**Which of the crystals of space group Pnma reaches a target mean nearest-neighbour distance**

Which of 10 crystals of space group Pnma has a mean nearest-neighbour distance of 2.130 Å, within 0.040 Å? The mean nearest-neighbour distance is calculated for one candidate at a time, with PBE in VASP. For every candidate, the mean atomic mass is known in advance and given below.

```
candidate	mean atomic mass (u)
CrP	41.5
HfTaSi	129.2
CoPdAs	80.1
Bi2Te3	160.2
ScHO2	19.5
LuScO3	53.6
TiB	29.3
SrCO3	29.5
HfSi	103.3
VS	41.5
```

The choice here is guided by earlier results for crystals of space group Pnma: a higher mean atomic mass mostly comes with a larger mean nearest-neighbour distance. For HfSi, the first candidate, the calculated mean nearest-neighbour distance is 2.590 Å. Since the value is too high, we turn to LuScO3, with a lower mean atomic mass of 53.6 u. The result is 2.122 Å. The result is close enough to 2.130 Å, so this crystal is the one the search was looking for.